## MoB (I4_1/amd): density against strain along [001] under uniaxial stress

We look for the strain along [001] under uniaxial stress at which MoB (I4_1/amd) has a density of 8.01 g/cm³. A deviation of up to 0.01 g/cm³ is accepted. Each run is a vdW-DF2 calculation with VASP 6.6.1. Runs are only possible at 0, +1, +2 and +3 %.

Run 1 is at 0 % and gives 8.13 g/cm³. So far the result is too high. From physics, stretching a crystal usually lowers its density. The next setting is chosen on the side this points to. +1 % gives 8.09 g/cm³. A straight line through the last two runs reaches the target at about +3.0 %. The nearest available setting is +3 %, which gives 8.01 g/cm³. The result falls within the tolerance. The search is done, with three runs in total.